### The volume per atom of ZrNbN2 (P-6m2) as a function of strain along [11-20] under uniaxial stress

At which strain along [11-20] under uniaxial stress does the volume per atom of ZrNbN2 (P-6m2) reach 11.591 Å³, within 0.010 Å³? This is answered here by calculations with PET-OMat-S in UPET. For reference, the available settings are 0, +1.2, +2.4 and +3.6 %, and no others.

At 0 %, the first calculation yields 11.456 Å³. It is known that stretching a crystal usually gives it more volume. With the current value too low, the next setting to try is +2.4 %, which yields 11.598 Å³. With this, the target of 11.591 Å³ is reached within the tolerance, and no further runs are needed. The exact target of 11.591 Å³ would lie at about +2.28 %, by interpolation between the runs.